This memo sets out a search for the pressure giving CsPbI3 (cubic perovskite) a minimum direct gap of 1.127 eV within 0.020 eV, using PBEsol calculations in the unnamed plane-wave code. Runs are limited to 0, 0.5, 1 and 2 GPa, and no intermediate settings are available.

Starting at 0 GPa, the value obtained is 1.206 eV. Because the first setting was at the edge of the range and its value was too high, the remaining settings all lie in one direction. 1 GPa follows and returns 1.024 eV.

A straight line through the last two runs reaches the target at about 0.43 GPa. The nearest available setting is 0.5 GPa, which gives 1.113 eV. This is within tolerance of the target, so the search ends after three runs.

For reference, all runs are tabulated below in chronological order.

| pressure (GPa) | minimum direct gap (eV) |
|---|---|
| 0 | 1.206 |
| 1 | 1.024 |
| 0.5 | 1.113 |